**SeC2S2N2 (Pnma): finding the pressure that gives the wanted lattice parameter b**

We calculate the lattice parameter b of SeC2S2N2 (Pnma) with rVV10 in the unnamed plane-wave code at several values of the pressure, and stop when it reaches 12.6603 Å within 0.0200 Å. We restrict the search to 0, 0.5, 1 and 1.5 GPa, since the setup allows runs at these settings only.

We begin with a run at 0 GPa, which gives 12.8848 Å. The current value is too high, and pressure usually shortens the lattice parameters. The next run therefore uses 1 GPa and returns 12.6495 Å. This is within the tolerance, so the search ends. We interpolate between the runs and find that 12.6603 Å exactly corresponds to about 0.954 GPa.